Which of 11 crystals that contain indium has an elastic constant C11 of 54.94 GPa, within 10.00 GPa? Calculations in UPET with PET-OMAD-S+D3(BJ) answer this, one candidate after another.

The formation energy of every candidate is known from earlier calculations. It is shown below.

```
candidate           formation energy (eV/atom)
InAs (wurtzite)                         −0.123
AlGaIn4N6 (P3m1)                        −0.339
YInN2 (R-3m)                            −1.004
In5BiSb4 (R3m)                           0.038
NaInCd2Se4 (I-42m)                      −0.585
In4GeBi2Te (I-42m)                       0.063
Sc3In2N5 (R-3m)                         −1.304
InAs3Se3S3 (R3m)                        −0.262
GaInAsN (P3m1)                          −0.042
Ga4InN5 (I-4m2)                         −0.529
GaInB2N4 (P-42m)                        −0.406
```

Earlier results for crystals that contain indium show a pattern. Those with a higher formation energy mostly have a lower elastic constant C11. This guides our choice among them. First, In5BiSb4 is calculated. Its elastic constant C11 is 71.62 GPa. Since the result is too high, the next candidate has a higher formation energy. It is In4GeBi2Te, whose formation energy is 0.063 eV/atom. The calculation gives 52.56 GPa. This is within the tolerance of the target. This crystal is the one we were looking for.